Candidate crystals of space group P2_1/c for a prescribed minimum direct gap

Out of 9 crystals of space group P2_1/c, one is sought whose minimum direct gap equals 0.624 eV within 0.080 eV. The minimum direct gap is computed candidate by candidate with LDA in VASP. Before these calculations, all structures had been relaxed with PBE+D3(BJ).

The mean atomic mass of each candidate needs no new calculation. It is given in the table below.

| candidate | mean atomic mass (u) |
|---|---|
| AsCl5 | 42.03 |
| NaNbCl6 | 41.07 |
| TaCl5 | 59.70 |
| As2S3 | 49.20 |
| PCl5 | 34.70 |
| CuTe2I | 111.41 |
| CuTe2Br | 99.66 |
| As2O3 | 39.57 |
| CuTe2Cl | 88.55 |

Among crystals of space group P2_1/c, a higher mean atomic mass mostly goes with a smaller value of the minimum direct gap, according to earlier results. The search uses this relation.

For the first candidate, PCl5, the minimum direct gap is 2.287 eV.

The value exceeds the target, so the search moves to a higher mean atomic mass. The next candidate, CuTe2Cl, has 88.55 u. It yields 0.716 eV.

A straight line through the last two results puts the target at a mean atomic mass of about 91.70 u. Of the remaining candidates, CuTe2Br comes nearest, with 99.66 u. It gives 0.670 eV.

It meets the target of 0.624 eV within the tolerance. The search ends after three runs.